Calculations with PBE+D3(BJ) in the unnamed plane-wave code were used to find the biaxial strain in the (010) plane that brought the mean nearest-neighbour distance of VMo3S8 (Pmm2) to 2.3817 Å, within 0.0005 Å. Runs were possible only at -0.5, 0, +0.5 and +1 %.

The series began at 0 %, with a result of 2.3742 Å. Since the value was too low and stretching a crystal usually moves its atoms apart, the setting was moved to +0.5 %. That run gave 2.3779 Å. The last two results, joined by a straight line, put the target near +1.01 %. The next run was at +1 %, the closest available, and gave 2.3815 Å. This result was close enough to the target of 2.3817 Å, within the tolerance, and the search was finished.